Calculations with GFN1-xTB, performed with tblite, are used to establish at which biaxial strain in the (0001) plane the density of InAs (wurtzite) comes to 5.420 g/cm³ within 0.020 g/cm³. The settings open to calculation are restricted to -3, -1.5, 0, +1.5 and +3 %.

The starting point is 0 %, for which 5.603 g/cm³ is found.

The value obtained so far is too high. Since stretching a crystal usually lowers its density, the next run is made at +1.5 %, which gives 5.506 g/cm³.

From a straight line through the two most recent results, the target is expected at about +2.8 %. At +3 %, the closest setting available, 5.409 g/cm³ is obtained.

The deviation from the target of 5.420 g/cm³ is within the tolerance, so the search stops here, after three runs in all.